The aim is to find the strain along [001] under uniaxial stress at which the volume per atom of Ba2ScTaO6 (P4/mmm) reaches 13.69 Å³, to within 0.01 Å³. This is answered with PBEsol calculations in VASP. Calculations can be run only at the following settings: -1.5, -1, -0.5 and 0 %.

Starting at -1 % yields 13.73 Å³. It is known that stretching a crystal usually gives it more volume. With the present value too high, the search therefore moves to -1.5 %, which returns 13.69 Å³. The target is reached to within tolerance, and the search ends.